The target is a mean nearest-neighbour distance of 2.340 Å, within 0.020 Å, and the candidates are 11 crystals that contain nickel. Calculations with PBEsol in SIESTA are run for one of them at a time.

We already know the mean atomic mass of all candidates, as follows.

```
candidate           mean atomic mass (u)
Ni3Si (Cu3Au type)                    51
BaNi4O8 (R-3m)                        38
NiSi (C2)                             43
NaNiF3 (Cmcm)                         28
Ni3Sn2S2 (R-3m)                       68
Ni3Au (Pmmm)                          93
VNiPt (C2/c)                         102
Ni3AuSn4 (C2/m)                      106
NiSn (NiAs type)                      89
NiPd (WC type)                        83
NiCuAgBi (F-43m)                     110
```

Among crystals that contain nickel, a higher mean atomic mass has mostly gone with a larger mean nearest-neighbour distance in earlier results. We use this to decide which candidate to try.

We start with Ni3AuSn4, which gives 2.557 Å. That is too high, so we turn to a crystal with a lower mean atomic mass: NiPd, whose mean atomic mass is 83 u. It gives 2.593 Å. The result for NiPd went against the rule of thumb, away from the target. This shows the mean atomic mass is not the whole story, and the search continues. Since the value is too high, we pick a candidate with a lower mean atomic mass. That is Ni3Si, at 51 u, which yields 2.454 Å. Since the value is too high, we pick a candidate with a lower mean atomic mass. That is BaNi4O8, at 38 u, which yields 1.954 Å. From a linear estimate based on the last two results, the target lies at a mean atomic mass of about 48 u. The nearest remaining candidate, NiSi with 43 u, gives 2.356 Å. This crystal satisfies the requirement, and we can stop after five runs.